### Search over thickness of a film with (100) faces for a target ionisation energy in TiO2 (P4_2/mnm)

For TiO2 (P4_2/mnm), we searched for the thickness of a film with (100) faces at which the ionisation energy equals 7.712 eV to within 0.020 eV, using PBEsol as implemented in Quantum ESPRESSO 7.5. Only the settings 4.6, 6.9, 9.2 and 11.5 Å are accessible in these calculations.

A first run at 4.6 Å gives 8.019 eV.
Because the first run was made at an extreme setting and its value came out too high, the search can move in one direction only. With 9.2 Å, the result is 7.709 eV.
With this, the target of 7.712 eV is met within the tolerance, and the search is finished after two runs.